The strain normal to the plane of Ga5Sb3As2 (R3m) as a function of biaxial strain in the (0001) plane, with a search for a target value

The question is which biaxial strain in the (0001) plane brings the strain normal to the plane of Ga5Sb3As2 (R3m) to 0.526 % within 0.100 %. I calculate this with PBEsol in VASP. The available settings are -2, -1, +1 and +2 %, and I have no runs between them.

The first run, at +1 %, gives −0.515 %. So far the result is too low, and a crystal that is stretched in a plane usually gets thinner across it. I therefore tried −1 % next and got 0.489 %. It meets the target of 0.526 % within the tolerance, so I made no further runs.